# Finding the pressure that gives HfB2 (P6/mmm) a chosen transverse speed of sound

Using PBEsol in Quantum ESPRESSO, we search for the pressure at which the transverse speed of sound of HfB2 (P6/mmm) comes to 4.87 km/s, allowing a deviation of 0.01 km/s. Our calculations admit no settings other than 0, 2.5, 5 and 10 GPa.

A first calculation at 2.5 GPa returns 4.77 km/s. We are below the target but cannot yet tell which way to move, so we calculate at 5 GPa as well. This gives 4.80 km/s. A linear estimate from the last two runs places the target near 10.8 GPa. We run at 10 GPa, the closest available setting, and obtain 4.87 km/s. Here the result reaches the target of 4.87 km/s within the tolerance, and the search ends.